For AlAuTe2 (P3m1), the biaxial strain in the (0001) plane was sought at which the density equalled 6.67 g/cm³ to within 0.01 g/cm³. The runs used PBEsol in VASP 6.6.1. The workflow allowed runs at -3.6, -2.4, -1.2 and 0 % and at no other settings.

The search began at 0 %, which gave 6.58 g/cm³.

Because stretching a crystal usually lowers its density, a result that was too low indicated which side to search next. The workflow ran -1.2 % and obtained 6.68 g/cm³.

This was within the tolerance of the target, and the search ended after two runs.